We look for a crystal among 15 crystals of three elements whose mean nearest-neighbour distance is 3.20 Å, within 0.04 Å. The mean nearest-neighbour distance is calculated with r2SCAN, using the unnamed code, for one candidate after the other.

The following table shows the known mean atomic mass of each candidate.

| candidate | mean atomic mass (u) |
|---|---|
| ZrHfO4 (P-4m2) | 56 |
| LiNbO3 (R3c) | 30 |
| Sc2ZrN3 (P-3m1) | 37 |
| ZrTi2O (Cmmm) | 51 |
| LuPd2Sn (Heusler) | 127 |
| BaTiSe3 (cubic perovskite) | 84 |
| LuBO3 (R-3c) | 47 |
| LaFeO3 (R-3c) | 49 |
| NbMoN2 (P-31m) | 54 |
| Zn2SeS (Cm) | 60 |
| Hf2TiN3 (P2_1/m) | 74 |
| VSiC2 (R3m) | 26 |
| SnPbTe2 (P4/mmm) | 145 |
| ScPd2Sn (Heusler) | 94 |
| AlInAu6 (P4/mmm) | 165 |

The choice of candidate is guided by earlier results for crystals of three elements, in which a higher mean atomic mass mostly came with a larger mean nearest-neighbour distance.

1. For LaFeO3, the first candidate, the calculated mean nearest-neighbour distance is 2.09 Å.
2. Since the result is below the target, we look for a higher mean atomic mass. SnPbTe2, at 145 u, gives 3.23 Å.

The search ends here, as this crystal matches what we were looking for.